Among 11 sheets that contain selenium, we look for one whose work function equals 5.540 eV, within 0.040 eV, calculating one candidate after another with vdW-DF-C09 in SIESTA 5.4.2. From earlier calculations, the mean nearest-neighbour distance of every candidate is already known:

```
candidate,form,mean nearest-neighbour distance (Å)
HfWSe4,single layer,2.596
TiWSe4,single layer,2.555
ZrSnSe3S,single layer,2.623
ZrTeSe,single layer,2.754
SrSbSe2Br,single layer,2.898
HfSnSe2S2,single layer,2.617
TaSnSe4,2 layers,2.612
InSbSe3,2 layers,2.781
VWSe4,single layer,2.519
ZrWSe4,single layer,2.600
GaSbTeSe2,single layer,2.721
```

Earlier results for sheets that contain selenium show that those with a larger mean nearest-neighbour distance mostly have a smaller work function. This guides the choice of the next candidate.

1. For the first candidate, ZrWSe4, the calculation yields a work function of 5.769 eV.
2. Since the value is too high, the next choice is HfSnSe2S2, with a larger mean nearest-neighbour distance of 2.617 Å. The calculation returns 6.000 eV.
3. The result for HfSnSe2S2 moves away from the target, against the rule of thumb, so the mean nearest-neighbour distance does not decide the outcome alone. The search continues. To bring the result down toward the target, we choose a larger mean nearest-neighbour distance: InSbSe3 with 2.781 Å, giving 5.565 eV.

That identifies the crystal in question, which ends the search after three runs.